## Picking a crystal by formation energy among crystals that contain magnesium

Among 9 crystals that contain magnesium, I looked for one with a formation energy of −0.71 eV/atom, give or take 0.09 eV/atom. Each candidate was calculated separately with PBE in Quantum ESPRESSO.

The table below lists the volume per atom of each candidate, as known from earlier calculations.

| candidate | structure | volume per atom (Å³) |
|---|---|---|
| MgZrHg6 | P-6m2 | 22.4 |
| MgBi2 | P6/mmm | 30.5 |
| MgGeO3 | R-3 | 10.1 |
| Mg2Zn2CdO5 | Cm | 13.1 |
| Mg4MnO5 | R-3m | 10.0 |
| Mg2HgSn2S5 | I4/mmm | 21.7 |
| La2MgTiO6 | P2_1/c | 12.5 |
| MgGa4CdO8 | F-43m | 11.4 |
| Mg2Sn | antifluorite | 26.3 |

For crystals that contain magnesium, earlier results suggest that those with a larger volume per atom mostly have a higher formation energy too. That helps narrow down which candidate to try.

Mg2Sn comes first, at −0.19 eV/atom. That's too high, so next is a crystal with a smaller volume per atom: MgZrHg6, at 22.4 Å³. It gives −0.05 eV/atom. MgZrHg6 went in the opposite direction to what the volume per atom suggested, so the volume per atom is only a rough guide. Since the result is above the target, I picked a crystal with a smaller volume per atom, Mg2HgSn2S5 with 21.7 Å³, and got −0.71 eV/atom. It's within the tolerance, so this is the one. Total: three runs.